**The pressure at which Ti8Mo4CN3 (P-3m1) attains a prescribed density**

The pressure is varied until the density of Ti8Mo4CN3 (P-3m1) lies within 0.02 g/cm³ of 6.61 g/cm³. The density is obtained with r2SCAN in the unnamed plane-wave code. Only the settings 0, 4, 8, 12 and 16 GPa are available for calculation.

Run 1 is at 0 GPa and gives 6.48 g/cm³. The search has so far given a value that is too low. We used the fact that pressure raises the density to choose the next setting. That setting is 4 GPa. The result is 6.60 g/cm³. This result matches the target of 6.61 g/cm³ within the tolerance. The search ends here, after two runs.